Which of the crystals of two elements meets the bulk modulus requirement

The task is to find which of 10 crystals of two elements has a bulk modulus of 189 GPa, within 10 GPa. We calculate the bulk modulus one candidate at a time with revPBE in SIESTA 5.4.2.

For each candidate, the mean nearest-neighbour distance is known from earlier calculations and appears in the following table.

| candidate | structure | mean nearest-neighbour distance (Å) |
|---|---|---|
| LaBi | rock salt | 3.357 |
| TaC | NiAs type | 2.287 |
| NbC | rock salt | 2.250 |
| ZrC | rock salt | 2.364 |
| MnPt3 | Cu3Au type | 2.793 |
| BaSr | CsCl type | 4.173 |
| CuPt3 | Cu3Au type | 2.769 |
| SiC | wurtzite | 1.902 |
| ZnAu | CsCl type | 2.750 |
| TiRu | CsCl type | 2.685 |

Among crystals of two elements, those with a larger mean nearest-neighbour distance mostly have a lower bulk modulus, according to earlier results. We use this to choose the next candidate. The first calculation, for BaSr, returns a bulk modulus of 19 GPa. The result falls short of the target. We move to a smaller mean nearest-neighbour distance and take MnPt3 (2.793 Å), which yields 195 GPa. That result matches the target within the tolerance, and this crystal is the one the search looks for.